For 10 crystals of space group P-3m1, the question is which one has a maximum zone-centre phonon frequency without LO shift of 344.9 cm⁻¹, give or take 30.0 cm⁻¹. The maximum zone-centre phonon frequency without LO shift of each candidate is calculated in turn with r2SCAN+rVV10 in the unnamed plane-wave code.

Earlier calculations give the volume per atom for every candidate, as listed here.

```
candidate,volume per atom (Å³)
Ca2Bi2Te5,35.158
NbSn3S8,22.662
HfSeS,23.765
Ga2CCl2,15.836
W2SeS3,18.732
Sr2Bi2Te5,36.914
AlInCu2O4,11.642
Ba2Bi2Te5,38.910
Mg2Bi2Te5,34.630
ScAlCu2O4,11.211
```

For crystals of space group P-3m1, earlier results suggest that the maximum zone-centre phonon frequency without LO shift is mostly lower where the volume per atom is larger. Candidates are chosen with this in mind.

First in line is Ca2Bi2Te5, with a maximum zone-centre phonon frequency without LO shift of 202.2 cm⁻¹.

With the result too low, HfSeS follows, having a smaller volume per atom of 23.765 Å³. It gives 324.1 cm⁻¹.

With this result, the search has found its crystal.